SrF2 (fluorite) and the share of F replaced by Cl needed for a target volume per atom

To find where the volume per atom of SrF2 (fluorite) comes to 18.148 Å³, within 0.700 Å³, we vary the share of F replaced by Cl and calculate each setting with PET-OMAD-S in UPET. Each candidate setting must come from this list: 0, 25, 50, 87.5 and 100 %.

Starting at 0 %, we get 15.902 Å³. The search starts at an extreme setting, and the value there is too low. That leaves only one direction to go. Setting 50 % comes next and yields 22.305 Å³. A straight line through the last two runs reaches the target at about 18 %. The nearest available setting is 25 %, and it gives 19.449 Å³. Between 0 % and 25 %, which are adjacent settings, the result passes through 18.148 Å³ somewhere, but neither setting lands close enough. 25 % gets nearest, at 19.449 Å³. A straight-line estimate places the crossing at about 16 %.